The question here is which of the 13 films with (11-20) faces comes to an electron affinity of 2.729 eV, to within 0.070 eV. Calculations are done one candidate at a time, with HSE06 in VASP. Geometry relaxation was done separately with PBEsol, and the resulting structures were used as they stood.

The table below lists the band gap of each candidate, taken from earlier calculations.

```
candidate           crystal structure                    film  band gap (eV)
CdPb3S4(11-20)                   R-3m                   6.1 Å           0.88
Al2BiAs(11-20)                   P3m1                   6.4 Å           0.76
AlGa4P5(11-20)                    R3m                   7.7 Å           1.92
Mg5Si5As8P2(11-20)                  –  10 Å, P at the surface           1.05
Zn2CdSe2S(11-20)                 P3m1                  10.1 Å           2.79
BaNiO3(11-20)                  P6_3mc                   8.4 Å           2.53
Na3LiS4(11-20)                  P-6m2                  10.8 Å           2.27
TiSiC2(11-20)                    P3m1                   9.7 Å           1.74
ZnCdHgSe3(11-20)                 P3m1                  10.5 Å           1.87
Si3Ge(11-20)                     P3m1         5.8 Å, H-capped           2.90
Sn2TeS(11-20)                    R-3m                   4.3 Å           1.63
InAlSb2(11-20)                    R3m                   9.0 Å           1.34
BN(11-20)                    wurtzite                   6.4 Å           5.03
```

Earlier work on films with (11-20) faces suggests that their band gaps and electron affinities mostly move in opposite directions, a larger band gap going with a smaller electron affinity. That guided the selection here.

1. The first candidate is BaNiO3(11-20), with an electron affinity of 3.979 eV.
2. To bring the value down, a candidate with a larger band gap is needed. BN(11-20), whose band gap is 5.03 eV, gives 2.315 eV.
3. As the result falls short of the target, the next candidate has a smaller band gap. Si3Ge(11-20) (2.90 eV) yields 2.697 eV.

That matches 2.729 eV closely enough, so the search stops after three runs.